Target: a mean nearest-neighbour distance of 2.617 Å for In3Cu4Sn (Pmm2), within 0.003 Å. The strain along [001] under uniaxial stress is varied. Runs use MACE-MPA-0 in MACE 0.3.16. Runs are available only at -2.4, -1.2, 0, +1.2 and +2.4 %.

At 0 %, the first run gives 2.631 Å. So far the value is too high. The search moves to -2.4 % because stretching a crystal usually moves its atoms apart. Result: 2.601 Å. A straight line through the two latest runs meets the target at about -1.1 %. At -1.2 %, the nearest setting, the run gives 2.616 Å. That is close enough to 2.617 Å. Search done after three runs.

For reference, the table repeats all runs in the order they were carried out.

```
strain (%)  mean nearest-neighbour distance (Å)
0                                         2.631
-2.4                                      2.601
-1.2                                      2.616
```